Finding the thickness of a film with (001) faces that gives MgAl2Cu (Cmcm) its target surface energy

This memo tracks a search: for MgAl2Cu (Cmcm), what thickness of a film with (001) faces brings the surface energy to 1.355 J/m² within 0.001 J/m²? Each run uses PET-OMat-S in UPET. For this study, runs are limited to 3.5, 7, 10.6 and 14.1 Å, with nothing in between.

Starting point: 3.5 Å, which gives 1.444 J/m².

Run one was already at the end of the range, and the value was too high. That leaves one direction to go, so the next run used 10.6 Å. Result: 1.355 J/m². The search ends here, since this is within the tolerance. Total: two runs.